Searching among films with (001) faces for a crystal with a chosen ionisation energy

Which of 12 films with (001) faces has an ionisation energy of 3.769 eV, to within 0.100 eV? The ionisation energy is calculated for one candidate after another with LDA in CP2K 2026.2. Before these calculations, all structures were relaxed with PBEsol. Earlier calculations already provide band gap for all candidates, summarised in this table.

| candidate | crystal structure | film | band gap (eV) |
|---|---|---|---|
| CaMgO4(001) | P2_1/c | 5.2 Å | 3.13 |
| Rb2CaH4(001) | I4/mmm | 14.6 Å | 2.76 |
| ScInN2(001) | I4_1/amd | 9.1 Å | 0.17 |
| Na3PS4(001) | I-43m | 17.3 Å | 2.13 |
| SnTe2(001) | Pa-3 | 14.9 Å | 0.22 |
| K2MnF4(001) | I4/mmm | 19.7 Å | 1.03 |
| SiGeN2O(001) | P2_1 | 14.4 Å | 2.81 |
| PbSO3(001) | Pnma | 10.2 Å | 3.23 |
| Sc2SnO5(001) | Cmcm | 5.2 Å | 2.85 |
| ZrSO(001) | P2_13 | 11.4 Å | 1.82 |
| Ga2AsP(001) | C2/m | 6.7 Å | 0.55 |
| Mg2ZnO3(001) | I4/mmm | 12.7 Å | 2.06 |

Guiding the choice is a rule from earlier results for films with (001) faces: a larger band gap mostly comes with a higher ionisation energy. Starting with K2MnF4(001), the calculation gives 2.367 eV. Too low. Next is Na3PS4(001), whose band gap of 2.13 eV is larger, with a result of 5.784 eV. From the last two results, a straight line points to a band gap of about 1.48 eV. Closest to that is ZrSO(001), with 1.82 eV, which gives 5.051 eV. With three runs completed, the search comes to an end without finding the wanted crystal. Both the results and the rule behind the search point to a band gap between 1.03 eV and 1.82 eV. Among the candidates not yet computed, none has a value in that interval. The best result remains ZrSO(001)'s, with 5.051 eV.